**Which of the crystals of space group P3m1 has the shear modulus I want?**

I look for a shear modulus of 44.61 GPa, within 6.00 GPa, among 13 crystals of space group P3m1. The calculations are done with PET-OMat-S in UPET, one crystal at a time. Earlier calculations give me the volume per atom for each candidate, as follows.

```
candidate	volume per atom (Å³)
AlGa3Sb2As2	26.987
Mg3Zn3SeS5	22.240
Al3Ga2InP6	21.749
In2Pd2Bi	22.396
NbW2C2N	10.798
Ga3AsPN	18.619
Ta2NbVSi2	16.877
Y2AlInN4	15.898
ZrAl2W3C2	14.280
Si7Ge5	21.713
Hf2TiCN2	11.306
In3Bi2P	35.429
HfTaNb2N4	11.038
```

I rely on a pattern seen earlier for crystals of space group P3m1: those with a larger volume per atom mostly show a lower shear modulus.

To begin, I calculate Mg3Zn3SeS5 and obtain a shear modulus of 23.52 GPa. The value falls short, so I look for a smaller volume per atom and pick Ga3AsPN, at 18.619 Å³. Its result is 41.98 GPa. That is within the tolerance, so this is the crystal I was looking for.